Target: an elastic constant C11 of 600.3 GPa within 20.0 GPa. Candidates: 14 crystals of space group Pm-3m. Calculations: MACE-MPA-0, MACE, one at a time. The table lists the volume per atom of each candidate as obtained in earlier calculations.

```
candidate  volume per atom (Å³)
NiRu3Si8                   14.8
Ti3NiSi8                   16.4
Ca3ZnO                     22.8
Fe3PdN                     11.3
Sr3PN                      26.2
Ba3PN                      31.2
BaEu3O4                    18.1
Ti3TaC4                    10.4
Hf4CN3                     11.7
Ga3InB                     18.1
Ba3PbS4                    32.0
BaCd3Te4                   33.5
HfTa3C4                    11.5
Ca3PN                      21.3
```

The choice is guided by earlier results for crystals of space group Pm-3m, in which those with a larger volume per atom mostly have a lower elastic constant C11. First, HfTa3C4. Result: 719.4 GPa. Too high, so a crystal with a larger volume per atom is next: NiRu3Si8, with volume per atom 14.8 Å³. It gives 156.1 GPa. Estimate (straight line, last two results): volume per atom of 12.2 Å³. Remaining candidate closest to it: Hf4CN3, 11.7 Å³. Result: 588.4 GPa. This meets the target of 600.3 GPa, so the search ends with this crystal.